For 12 crystals that contain samarium, the net spin moment per atom is not yet known. The crystal that reaches 0.80 μB, within 0.10 μB, is located by calculating the candidates successively with PBEsol in VASP 6.6.1.

The table below gives, for each candidate, the mean nearest-neighbour distance obtained in earlier calculations.

```
candidate          structure  mean nearest-neighbour distance (Å)
SmY                NiAs type                                3.560
SmBi               rock salt                                3.217
Sm2O3                  P-3m1                                2.319
SmB5C                   P4mm                                1.792
SmIn5Rh               P4/mmm                                2.880
SmS                rock salt                                2.844
SmCrGe3             P6_3/mmc                                2.567
SmAuO3      cubic perovskite                                2.196
CeSm                  P4/mmm                                3.331
LaSm               CsCl type                                3.527
LaSmCu2Rh2              Imm2                                2.693
SmGd2AlN              P4/mmm                                2.602
```

Among crystals that contain samarium, a larger mean nearest-neighbour distance has generally gone together with a larger net spin moment per atom in earlier results, and the search makes use of this. Starting with SmS, one obtains a net spin moment per atom of 2.92 μB. Since the value is too high, SmB5C is calculated next, its mean nearest-neighbour distance (1.792 Å) being smaller. The result is 0.84 μB. This value agrees with the target of 0.80 μB within the tolerance, so this crystal is the one sought.